**Finding the biaxial strain in the (0001) plane that gives LiYPCl (R3m) a set band gap**

Using r2SCAN+rVV10 in VASP, we searched for the biaxial strain in the (0001) plane giving a band gap of 2.36 eV for LiYPCl (R3m), to within 0.01 eV. The available runs covered 0, +0.75, +1.5 and +2.25 % and no other settings.

The first run, at +0.75 %, gave 2.30 eV. As the value was too low and the direction unclear, we made a second run at +1.5 %. The result was 2.36 eV. That result lay close enough to the target of 2.36 eV, so no further runs were made.